Using CHGNet 0.3.0 in the chgnet package, I searched for the biaxial strain in the (001) plane at which the calculated density of ZnCdHgTe3 (Imm2) equals 6.23 g/cm³ to within 0.01 g/cm³. Calculations can be carried out only at the following settings: -3, -1.5, 0, +1.5 and +3 %.

The first run, at 0 %, gave 6.17 g/cm³. Given that stretching a crystal usually lowers its density, and that the value so far was too low, the appropriate next setting was -3 %. At this setting I found 6.23 g/cm³. This meets the target: at -3 % the value is 6.23 g/cm³, reached after two runs.